### Identification of a crystal with a prescribed minimum optical phonon frequency among crystals of space group R-3

The task is to identify which of 13 crystals of space group R-3 has a minimum optical phonon frequency of 137 cm⁻¹ within 3 cm⁻¹. Candidates are calculated one after another with PBEsol, using VASP.

Values of bulk modulus from earlier calculations are given below for all candidates.

| candidate | bulk modulus (GPa) |
|---|---|
| ScGaBi2O6 | 114.9 |
| CaSnO3 | 131.8 |
| La2TiPbO6 | 103.6 |
| TiZnO3 | 190.7 |
| Li2NbBiO6 | 127.6 |
| Al6Ag | 88.2 |
| CaPbC2O6 | 74.9 |
| La2HfPbO6 | 97.7 |
| CdPdF6 | 29.8 |
| La2ZrPbO6 | 95.0 |
| Mg6WSeO12 | 143.0 |
| MgCdC2O6 | 109.1 |
| TlSbO3 | 32.6 |

For crystals of space group R-3, a higher bulk modulus has been found in earlier results to go mostly with a higher minimum optical phonon frequency, and the selection was guided accordingly.

A first calculation is performed for Mg6WSeO12 and yields a minimum optical phonon frequency of 131 cm⁻¹. A crystal with a higher bulk modulus is required because the result lies below the target. TiZnO3, with a bulk modulus of 190.7 GPa, is calculated next and gives 138 cm⁻¹. This crystal is thus the one sought, and no further candidates were calculated. In total, two runs were made.